Using LDA in SIESTA 5.4.2, I calculate the effective electron mass of one candidate at a time, looking among 14 crystals that contain sulfur for a value of 0.520 mₑ within 0.020 mₑ. Before these calculations, all structures were relaxed with PBE+D3(BJ).

Earlier calculations give the minimum direct gap of each candidate:

| candidate | structure | minimum direct gap (eV) |
|---|---|---|
| Ga2In2Se3S | Cm | 0.42 |
| ZrSn2Se5S | P3m1 | 0.77 |
| Sn3Se5S | P3m1 | 0.66 |
| WMoSe2S2 | P3m1 | 1.48 |
| WMoTe2S2 | P3m1 | 1.35 |
| Sn3Se2S4 | P3m1 | 1.05 |
| Al4Se3S | P3m1 | 2.10 |
| TaReMo2S8 | Pmm2 | 1.40 |
| HfSnSe3S | P3m1 | 0.90 |
| W4Se7S | P3m1 | 1.18 |
| Pt2Sn2SeS7 | P3m1 | 1.15 |
| Hf4SeS7 | P3m1 | 0.77 |
| AlGaIn2Se3S | P3m1 | 0.49 |
| Ga5InSe4S2 | Cm | 0.72 |

Within crystals that contain sulfur, earlier results link a larger minimum direct gap to a larger effective electron mass in most cases. I let this steer the search. The first candidate is WMoTe2S2, and its effective electron mass comes out as 0.480 mₑ. Too low. I pick WMoSe2S2, with a larger minimum direct gap of 1.48 eV, and get 0.519 mₑ. This crystal meets the target, which ends the search after two runs.